We sought the pressure at which the mean nearest-neighbour distance of TiH2 (fluorite) reaches 1.889 Å within 0.001 Å, using PBEsol calculations in VASP 6.6.1. Calculations are available only at the following settings: 0, 1.5, 3, 4.5 and 6 GPa.

The search started at 0 GPa with a result of 1.895 Å. It is known that pressure usually brings the atoms closer together. As the value so far was too high, the search moved to 1.5 GPa, where the result was 1.889 Å. This agrees with the target of 1.889 Å within the tolerance, and the search ends after two runs.